**Tuning the volume per atom of Hf3TiC3N (R3m) by biaxial strain in the (0001) plane**

The volume per atom of Hf3TiC3N (R3m) should come to 11.85 Å³, within 0.01 Å³. The biaxial strain in the (0001) plane that achieves this is sought with MACE-MPA-0 in MACE. At -0.5, 0, +0.5 and +1 % a run is possible, and at no other setting.

A first calculation at -0.5 % returns 11.77 Å³.

Because stretching a crystal usually gives it more volume, a value that is too low calls for a move toward +0.5 %. There the result is 11.94 Å³.

A straight line through the last two runs reaches the target near -0.03 %. The nearest available setting is 0 %, which gives 11.85 Å³.

Close enough to 11.85 Å³. The search stops after three runs.